This search seeks the strain along [001] under uniaxial stress at which the density of La4LuSc3O12 (P-1) equals 6.34 g/cm³ within 0.01 g/cm³, computed with r2SCAN in VASP. The accessible settings are restricted to -1, 0, +1 and +2 %.

Starting at 0 % gives 6.40 g/cm³. The value is too high. Since stretching a crystal usually lowers its density, the next setting is +1 %, which gives 6.37 g/cm³. The last two results, joined by a straight line, meet the target near +2.0 %. At +2 %, the closest available setting, the value is 6.34 g/cm³. The result lies within tolerance, so the search stops after three runs.